# Screening of crystals of two elements for a prescribed elastic constant C12

Sought is the crystal among 12 crystals of two elements with an elastic constant C12 of 39.99 GPa, within 5.00 GPa. The elastic constant C12 is calculated one candidate at a time with SevenNet-0 in SevenNet 0.13.0.

The volume per atom of each candidate is known from earlier calculations and is listed below.

\begin{tabular}{lrr}
\hline
candidate & structure & volume per atom (Å³) \\
\hline
Cu7Ir & P-6m2 & 13.5 \\
In6Ni & P4/mmm & 24.1 \\
Nb3Co & Pm-3n & 16.4 \\
ReMo3 & Pm-3n & 15.8 \\
Hf3Au4 & R-3 & 19.4 \\
LaAl2 & cubic Laves & 22.5 \\
Fe3Sn & Cu3Au type & 13.9 \\
TiC & rock salt & 10.2 \\
ScP & rock salt & 18.8 \\
GaFe3 & Cu3Au type & 12.2 \\
YIr & CsCl type & 20.3 \\
YAs & rock salt & 25.0 \\
\hline
\end{tabular}

Among crystals of two elements, a larger volume per atom has mostly been found together with a lower elastic constant C12 in earlier calculations, and the search is guided accordingly.

1. An elastic constant C12 of 130.36 GPa is obtained for TiC, the first candidate.
2. This is too high, so a crystal with a larger volume per atom is taken next: Nb3Co, with 16.4 Å³. It gives 159.59 GPa.
3. Contrary to the rule of thumb, Nb3Co lies further from the target, which shows that the volume per atom alone does not decide. The search goes on. Since the value is too high, YAs is calculated next for its larger volume per atom of 25.0 Å³. The result is 36.79 GPa.

The search ends with YAs, whose value of 36.79 GPa meets the target of 39.99 GPa after three runs.